Goal: a density of 3.986 g/cm³ for Si7SnC8 (Pm), within 0.010 g/cm³, by varying the biaxial strain in the (001) plane. All runs use PET-OMAD-S in UPET 0.3.1. The available settings are -1.5, -0.75, 0, +0.75 and +1.5 %. Runs at other settings are not possible.

The search starts at +0.75 % with a result of 3.836 g/cm³. The value is too low, and stretching a crystal usually lowers its density. The next setting is therefore 0 %, with a result of 3.885 g/cm³. From a straight line through the last two results, the target lies near -1.55 %. At -1.5 %, the closest available setting, the result is 3.987 g/cm³. This is within the tolerance, so the search ends.